Search over biaxial strain in the (001) plane for Al2AsP (P-4m2). Goal: density = 3.11 g/cm³ within 0.01 g/cm³. Runs: r2SCAN, VASP. Runs are available only at -1, 0, +1 and +2 %.

Run 1, at 0 %: 3.07 g/cm³. Because stretching a crystal usually lowers its density, a value that is too low calls for a step toward -1 %. Run at -1 %: 3.10 g/cm³. That meets the tolerance. No further runs needed.